# Matching a target effective electron mass within crystals that contain cadmium

To find an effective electron mass of 0.31 mₑ within 0.01 mₑ among 13 crystals that contain cadmium, candidates are calculated one at a time with vdW-DF-cx in SIESTA.

Previously calculated band gaps of the candidates are given in the table below.

| candidate | structure | band gap (eV) |
|---|---|---|
| Mg2Cd3Hg3Te8 | P222 | 0.58 |
| MgCdGeSnO6 | R3 | 1.20 |
| ZnAl4CdO8 | F-43m | 3.21 |
| MgCdGe2P4 | I-4 | 1.16 |
| Mg2Cd3Te4Se | R3m | 0.71 |
| CdAgHCO3 | P-6m2 | 1.63 |
| CdCl2 | R-3m | 3.54 |
| Mg2ZnCdS4 | Cm | 2.15 |
| CdGeP2 | I-42d | 0.65 |
| KCdHCO3 | P-6m2 | 1.40 |
| Mg3Zn2CdSe6 | P3m1 | 1.47 |
| Mg2Cd3Hg3Se8 | P222 | 0.51 |
| Mg3Cd2O5 | I4/mmm | 0.86 |

Among crystals that contain cadmium, a larger band gap has mostly gone with a larger effective electron mass in earlier results. The choice is guided by this.

Mg2Cd3Hg3Se8 comes first and gives 0.06 mₑ.

Being too low, the result calls for a larger band gap. Mg2ZnCdS4, with 2.15 eV, gives 0.19 mₑ.

This is too low, so a crystal with a larger band gap follows: ZnAl4CdO8 (3.21 eV), which gives 0.31 mₑ.

This is the crystal sought, and the search ends.